# Finding the biaxial strain in the (001) plane that gives CsLiSnN2 (P-4m2) a set density

We want the biaxial strain in the (001) plane at which the density of CsLiSnN2 (P-4m2) reaches 5.123 g/cm³, within 0.005 g/cm³. PBEsol+D3(BJ) calculations in SIESTA answer this. We restrict the search to the settings we can compute, which are -0.5, 0, +0.5 and +1 %.

We start at 0 %. The result is 5.089 g/cm³. Here stretching a crystal usually lowers its density. Our result is too low, so -0.5 % is the sensible next step. It yields 5.124 g/cm³. This is close enough. We end the search here. Interpolation between the runs puts exactly 5.123 g/cm³ at about -0.486 %.